Tuning the density of GeSnTeS (R3m) by biaxial strain in the (0001) plane

Which biaxial strain in the (0001) plane gives GeSnTeS (R3m) a density of 5.88 g/cm³ within 0.01 g/cm³? Calculations with PBEsol in VASP 6.6.1 answer this. The accessible settings are limited to -3.6, -2.4, -1.2 and 0 %.

We start at 0 % and obtain 5.81 g/cm³. Because stretching a crystal usually lowers its density, a value that is too low points to -2.4 % as the next setting. That run gives 5.94 g/cm³.

The last two runs, joined by a straight line, point to about -1.3 %. At -1.2 %, the nearest setting available, the result is 5.88 g/cm³. The tolerance is met, and the search concludes.